This search asks which biaxial strain in the (001) plane gives Ti2IrMoSi4 (Pm) a volume per atom of 14.44 Å³, within 0.02 Å³. The calculations are done with PBE in the unnamed plane-wave code. Runs can be done at -4.5, -3, -1.5 and 0 %, but not at any setting in between or beyond.

The first run, at -4.5 %, gives 14.10 Å³. The value we have is too low, and we know that stretching a crystal usually gives it more volume. That points us to -1.5 %. This run gives 14.32 Å³.

From a straight line through the two latest results, the target should be reached at about +0.1 %. Running at 0 %, the nearest option, gives 14.45 Å³. That is close enough to the target of 14.44 Å³, so the search ends after three runs.